### Finding the pressure that gives NaYBi6 (P4/mmm) a chosen density

This section determines the pressure that brings the density of NaYBi6 (P4/mmm) to 10.453 g/cm³ within 0.050 g/cm³. The calculations use PET-OMAD-S in UPET. The calculations cover only the settings 0, 1.5, 3, 4.5 and 6 GPa.

We start the search at 0 GPa, which gives 9.736 g/cm³. So far the value is too low. Given that pressure raises the density, the search turns to 1.5 GPa, where the calculation yields 10.008 g/cm³. From a linear estimate through the last two points, the target lies at about 4.0 GPa. At 4.5 GPa, the closest available setting, the calculation gives 10.486 g/cm³. With this value inside the tolerance, the search stops. It takes three runs in all.